## Search over biaxial strain in the (0001) plane for a set density of AlGa3O6 (R3)

The question is which biaxial strain in the (0001) plane brings the density of AlGa3O6 (R3) to 5.54 g/cm³, within 0.02 g/cm³. Calculations with PBE in VASP 6.6.1 answer it. Runs are possible only at -3, -1.5, 0, +1.5 and +3 %.

Run one is at -3 %. It gives 5.89 g/cm³.

So far the result is too high. Since stretching a crystal usually lowers its density, the next setting is 0 %. It gave 5.66 g/cm³.

A straight line through the last two runs reaches the target near +1.6 %. The nearest available setting is +1.5 %. It gives 5.54 g/cm³.

This is within the tolerance. The search ends.